Of 8 crystals that contain yttrium, one with a density of 10.185 g/cm³, within 0.200 g/cm³, is sought. Each candidate is calculated in turn with r2SCAN+SOC in VASP 6.6.1. Candidates and their known mean atomic mass:

```
candidate   structure  mean atomic mass (u)
YF3         ReO3 type                  36.5
YBi         rock salt                 148.9
YSe         rock salt                  83.9
YSb         rock salt                 105.3
YPt3       Cu3Au type                 168.5
YRh         CsCl type                  95.9
YPb3       Cu3Au type                 177.6
YN          rock salt                  51.5
```

In earlier results for crystals that contain yttrium, the density is mostly higher where the mean atomic mass is higher. This is used to select among the candidates.

For YSe, the first candidate, the density is 5.838 g/cm³. Too low, so a crystal with a higher mean atomic mass is next: YBi, with mean atomic mass 148.9 u. It gives 7.859 g/cm³. Below the target, so the choice moves to a higher mean atomic mass. YPb3 (177.6 u) gives 10.269 g/cm³. The result matches the target 10.185 g/cm³, so this is the crystal looked for. The search stops after three runs.